Finding the strain along [0001] under uniaxial stress that gives Ga3InTe2Se2 (P3m1) a target volume per atom

The volume per atom of Ga3InTe2Se2 (P3m1) should come to 28.003 Å³, within 0.040 Å³. I search over the strain along [0001] under uniaxial stress, with PBE+D3(BJ) in GPAW 26.7.0. Only -2, -1, 0, +1 and +2 % can be computed, so I stay with those.

I begin with 0 % and get 28.221 Å³.

So far the result is too high. I know that stretching a crystal usually gives it more volume. That points to -1 %, and there I got 28.026 Å³. This is close enough to 28.003 Å³. The search ends after two runs.